### Which biaxial strain in the (001) plane gives MgGa4CdO8 (F-43m) the minimum direct gap we want

So for MgGa4CdO8 (F-43m), we're looking for the biaxial strain in the (001) plane where the minimum direct gap comes out at 2.59 eV, within 0.01 eV. The runs are rSCAN, done in VASP. Before these runs, the structures had already been relaxed, using PBE. The choices are -2, -1, 0, +1 and +2 %. Those are the only settings we can run.

The first run is at 0 %, and it gives 2.68 eV.
That's too high. One run doesn't tell us which way to go. So we try −1 % next. It gives 2.70 eV.
Oops, further off than before. We go the other way, to +1 %. It gives 2.59 eV.
That is within the tolerance. We stop here.